## Tuning CdPbS2 (I4/mcm) to a wanted change in volume per atom by varying the pressure

At what pressure does CdPbS2 (I4/mcm) reach a change in volume per atom of -2.4 %, to within 0.3 %? Calculations with r2SCAN in the unnamed plane-wave code can settle this. Only the following settings are available for the runs: 1.5, 3, 4.5 and 6 GPa.

The first run, at 4.5 GPa, gives -6.4 %. Too low, but a single run doesn't show the trend. A second run at 6 GPa gives -8.1 %. From the last two results, a straight line hits the target at roughly 1.0 GPa. The nearest setting, 1.5 GPa, gives -2.4 %. That is within the tolerance, so the search stops here.